We determine the pressure for which the density of Si2C3 (R3m) equals 3.20 g/cm³ within 0.01 g/cm³, and we do so by running rev-vdW-DF2 calculations in VASP. We can only run the calculations at 0, 2, 4 and 6 GPa.

The search starts at 0 GPa, where the result is 3.12 g/cm³.

So far the result is too low. We know that pressure raises the density. This points to 4 GPa, which yields 3.20 g/cm³. The result falls within the tolerance, so no further run is needed.